Question: at which strain along [0001] under uniaxial stress does the mean nearest-neighbour distance of W2MoO9 (P-3m1) reach 1.897 Å, within 0.001 Å? Answered by calculations with r2SCAN in VASP. Settings that can be run are limited to -1.5, 0, +1.5 and +3 %.

First run at 0 %: 1.899 Å.

Current value: too high. Since stretching a crystal usually moves its atoms apart, the next setting is −1.5 %. Result: 1.897 Å. That meets the target 1.897 Å within tolerance. Search stopped after two runs.